The task is to find which of 12 crystals of three elements has a mean nearest-neighbour distance of 2.389 Å, within 0.020 Å. The mean nearest-neighbour distance is calculated for one candidate at a time with optB88-vdW in VASP. The candidates and their known mean atomic mass are listed below.

| candidate | mean atomic mass (u) |
|---|---|
| VWC2 (Pmm2) | 64.70 |
| ScBN2 (P-6m2) | 20.95 |
| NiCu2Pb (Heusler) | 98.25 |
| NbMoN2 (P-6m2) | 54.22 |
| ZrV2C (Cmcm) | 51.28 |
| CdHgO2 (Pmmn) | 86.25 |
| TaNbN2 (P-6m2) | 75.47 |
| NiPt2Si6 (Immm) | 68.60 |
| Be2PbP2 (P-3m1) | 57.43 |
| GaPd5P (P4/mmm) | 90.40 |
| TaCuW2 (P4mm) | 153.04 |
| TiAl2Ag (P3m1) | 52.43 |

Earlier results for crystals of three elements show that those with a higher mean atomic mass mostly have a larger mean nearest-neighbour distance. This guides the choice of candidates.

1. Starting with VWC2, the calculated mean nearest-neighbour distance is 2.158 Å.
2. The result is too low. The next candidate therefore has a higher mean atomic mass: NiCu2Pb, at 98.25 u, which gives 2.700 Å.
3. Joining the two latest results by a straight line gives a mean atomic mass of roughly 79.00 u for the target. Among those left, TaNbN2, with 75.47 u, lies nearest. Its result is 2.236 Å.
4. A linear estimate from the last two results puts the target near a mean atomic mass of 82.98 u. The nearest remaining candidate is CdHgO2 (86.25 u), which yields 2.377 Å.

With this result the target of 2.389 Å is met within the tolerance, and the search among the crystals ends here.